## The biaxial strain in the (001) plane at which Ga3AlN4 (P-43m) reaches a target minimum direct gap

For Ga3AlN4 (P-43m), we search for the biaxial strain in the (001) plane that gives a minimum direct gap of 3.54 eV within 0.01 eV. The calculations use HSE06@PBE in GPAW. We use crystal structures that were relaxed beforehand with PBEsol. Calculations are possible at -0.8, 0, +0.8 and +1.6 % and at no intermediate or further settings.

At 0 %, the first run yields 3.64 eV. To find the direction from a value that is too high, we add a run at +1.6 %, which yields 3.43 eV. From a linear estimate through the last two runs, the target lies at about +0.76 %. The closest setting we can use is +0.8 %, which gives 3.54 eV. With this value inside the tolerance, no further run is needed.